**Which of the crystals that contain hafnium reaches a wanted minimum direct gap**

Among 13 crystals that contain hafnium, I search for a minimum direct gap of 0.842 eV within 0.200 eV, using LDA in VASP 6.6.1 for one candidate after another.

Earlier calculations provide the formation energy for each candidate, as follows.

\begin{tabular}{lr}
\hline
candidate & formation energy (eV/atom) \\
\hline
BaSrZrHfO6 (F-43m) & -3.73 \\
BaSrHf2O6 (Fm-3m) & -3.78 \\
Sr2HfSnO6 (Fm-3m) & -3.22 \\
HfPbO3 (cubic perovskite) & -2.89 \\
HfSiO4 (I4\_1/amd) & -3.64 \\
HfSe2 (P2\_1/c) & -1.24 \\
HfSi2O6 (C222) & -3.27 \\
BaCaHf2O6 (Amm2) & -3.75 \\
HfSi5N8 (Pm) & -1.41 \\
Hf2SnPbO6 (Amm2) & -2.90 \\
BaSrHf2O6 (Imm2) & -3.81 \\
BaLa2HfO6 (P2\_1/c) & -3.68 \\
HfTiC2 (R3m) & -0.17 \\
\hline
\end{tabular}

I chose candidates with this in mind: among crystals that contain hafnium, earlier results show that the minimum direct gap is mostly smaller where the formation energy is higher.

The first candidate is BaSrZrHfO6, with a minimum direct gap of 3.360 eV. Since the value is above the target, I choose HfSi5N8, whose formation energy is higher at -1.41 eV/atom. Its result is 3.031 eV. The result is too high. I move to a higher formation energy and try HfTiC2 (-0.17 eV/atom), which gives 0.226 eV. To bring the value up, I pick HfSe2, with a lower formation energy (-1.24 eV/atom), and get 0.706 eV. The target is met by HfSe2, at 0.706 eV, after four runs.